Our task is to find, among 11 crystals with the cubic perovskite structure, a crystal whose shear modulus equals 42.5 GPa within 3.0 GPa. Calculations with SevenNet-0 in SevenNet are carried out for one candidate at a time. Earlier calculations provide the formation energy for every candidate. These values are collected below.

```
candidate  formation energy (eV/atom)
LaCuO3                         -2.022
TaCdO3                         -2.021
CaRuO3                         -1.679
CsMnH3                          0.081
TaZnO3                         -1.933
TaHgO3                         -1.909
KMnH3                          -0.046
BaZrO3                         -3.269
ScInO3                         -1.817
CsSrH3                         -0.420
BaTiO3                         -3.127
```

Earlier results for crystals with the cubic perovskite structure show that those with a higher formation energy mostly have a lower shear modulus. This guides the choice of the next candidate.

We begin with TaZnO3, for which the calculation gives 56.9 GPa. As the result is too high, we proceed to CaRuO3, whose formation energy of -1.679 eV/atom is higher. The calculation gives 40.9 GPa. This crystal is therefore the one sought, and the search ends here.